## Searching crystals of space group I-42d that contain tellurium for a wanted elastic constant C13

Of 10 crystals of space group I-42d that contain tellurium, I want the one whose elastic constant C13 is 38.6 GPa, within 0.7 GPa. Calculations with PBEsol in the unnamed plane-wave code are done for one candidate at a time.

Earlier calculations already give the mean nearest-neighbour distance for every candidate. These values are collected in the following table.

| candidate | mean nearest-neighbour distance (Å) |
|---|---|
| AgInTe2 | 2.7621 |
| TlCuTe2 | 2.6329 |
| InCuTe2 | 2.6183 |
| In2SnTe | 2.8224 |
| AlAuTe2 | 2.6584 |
| MgHgTe2 | 2.7946 |
| LiGaTe2 | 2.6478 |
| In2GeTe | 2.6882 |
| GaAgTe2 | 2.6625 |
| AlCuTe2 | 2.5718 |

Among crystals of space group I-42d that contain tellurium, the mean nearest-neighbour distance and the elastic constant C13 have mostly moved in opposite directions in earlier results: where the mean nearest-neighbour distance is larger, the elastic constant C13 is usually lower. The search uses this as a guide.

First candidate: InCuTe2, with an elastic constant C13 of 42.0 GPa. Above target. The next choice is AlAuTe2, with a larger mean nearest-neighbour distance of 2.6584 Å, giving 48.8 GPa. AlAuTe2 does not follow the rule of thumb: its result moved away from the target. So mean nearest-neighbour distance is not the whole story. The search goes on. Since the value is too high, a larger mean nearest-neighbour distance is needed. AgInTe2 has 2.7621 Å and gives 38.8 GPa. So this is the crystal that fits the target of 38.6 GPa. The search ends after three runs.